**Search among crystals that contain nitrogen for a wanted estimated Vickers hardness**

The task was to find which of 12 crystals that contain nitrogen had an estimated Vickers hardness of 6 GPa, within 1 GPa. The estimated Vickers hardness was calculated with PBEsol in the unnamed code for one candidate at a time. The table below gives the volume per atom for each candidate, taken from calculations made earlier.

| candidate | structure | volume per atom (Å³) |
|---|---|---|
| GaIn2N3 | Imm2 | 14.002 |
| Al5AsP3N | R3m | 18.759 |
| Ge2SiN4 | Cc | 10.715 |
| GaIn3N4 | Pm | 14.379 |
| AlGa3In2N6 | P31m | 12.470 |
| AlGa4N5 | R3m | 11.197 |
| Ge2SnN4 | Pm | 13.601 |
| Si3Ge3N8 | R-3m | 9.115 |
| Sn3N4 | P31c | 16.897 |
| Ge3Sn3N8 | Imm2 | 11.612 |
| SiGeSnN4 | Pm | 12.887 |
| Ge2SnN4 | Cc | 12.440 |

We used a trend seen in earlier results for crystals that contain nitrogen: a larger volume per atom mostly went with a lower estimated Vickers hardness.

GaIn3N4 was taken first, and its estimated Vickers hardness came out at 9 GPa. Since the value was too high, the next candidate had a larger volume per atom. This was Sn3N4, with a volume per atom of 16.897 Å³, and it gave 7 GPa. This was the crystal in question, found after two runs.